### Setting the density of Ir (hcp) by biaxial strain in the (0001) plane

This search finds the biaxial strain in the (0001) plane that gives Ir (hcp) a density of 22.09 g/cm³, within 0.03 g/cm³. Each run is a SevenNet-0 calculation in SevenNet. The accessible settings are limited to -3, -2, -1 and 0 %.

The first run, at 0 %, gives 21.89 g/cm³. The value so far is too low. Since stretching a crystal usually lowers its density, the next run uses −1 %, which gives 22.07 g/cm³. The result lies close enough to 22.09 g/cm³, within the tolerance, and the search is complete.